At which pressure does the volume per atom of MoSnO4F2 (Pmmm) come to 15.37 Å³, to within 0.03 Å³? We answer this question with PBE calculations in VASP. Runs may be carried out at 0, 2, 4 and 6 GPa, and at no other settings.

At 0 GPa, the initial run gives 15.60 Å³. We know from physics that pressure lowers the volume per atom. With the present value too high, the appropriate next setting is 2 GPa, and the calculation there gives 15.37 Å³. This lies within the tolerance of the target, and the search ends here after two runs.